To find the strain along [0001] under uniaxial stress at which LiTaNbAgO6 (R3) attains a transverse strain of 0.29 %, within 0.05 %, we performed a series of MACE-MPA-0 calculations with MACE 0.3.16. Since runs are possible only at -2, -1, +1 and +2 %, the answer is restricted to these values.

An initial calculation at +2 % yields −0.50 %. It is known that a crystal that is stretched in one direction usually shrinks across it. As the current result was too low, this pointed to −1 % as the next setting, and the run there gave 0.27 %. This is close enough to the target of 0.29 % to fall within the tolerance, which ended the search.